**Volume per atom of Lu2Ti2O7 (Fd-3m) as a function of pressure**

The task is to determine the pressure that brings the volume per atom of Lu2Ti2O7 (Fd-3m) to 11.01 Å³, allowing a deviation of 0.04 Å³. Each run is a PET-MAD-S 1.6 calculation in UPET 0.3.1. Consider only 0, 2, 4 and 8 GPa, since runs at any other setting are not possible here.

A first calculation at 0 GPa gives 11.34 Å³. The value so far is too high. Since pressure lowers the volume per atom, the next setting is 4 GPa. It gives 11.12 Å³. The value moved toward the target but did not reach it, so we continue to 8 GPa. The result is 10.92 Å³. The settings 4 GPa and 8 GPa are neighbours, and the target 11.01 Å³ lies between their results, but neither result is within the tolerance. The closer of the two is 8 GPa, with 10.92 Å³. Linear interpolation between the two results reaches the target at about 6.2 GPa.